We look for a crystal among 14 crystals with the cubic perovskite structure with an effective electron mass of 0.207 mₑ, to within 0.020 mₑ. Each run covers one candidate, with LDA (VWN) in FLEUR. The crystal structures were relaxed beforehand with PBEsol.

The band gap of each candidate is known from earlier calculations:

| candidate | band gap (eV) |
|---|---|
| MgTiO3 | 1.601 |
| BaTiO3 | 1.764 |
| SrSnO3 | 1.244 |
| TlPbI3 | 1.065 |
| YAlO3 | 2.795 |
| SrTiO3 | 1.787 |
| SnPbO3 | 1.274 |
| CsPbCl3 | 1.776 |
| CsPbI3 | 1.176 |
| CsCdBr3 | 0.534 |
| CsGeBr3 | 0.362 |
| CaLiH3 | 0.926 |
| YBO3 | 3.045 |
| CsPbBr3 | 1.395 |

Earlier results show that for crystals with the cubic perovskite structure the band gap and the effective electron mass mostly rise together: a larger band gap, a larger effective electron mass. The choice follows this rule.

1. We start with CsPbI3. Its effective electron mass comes out as 0.149 mₑ.
2. Since the value is too low, we pick CsPbBr3, whose band gap is larger at 1.395 eV. The result is 0.190 mₑ.

That matches the target of 0.207 mₑ, so this crystal is the one sought. The search ends after two runs.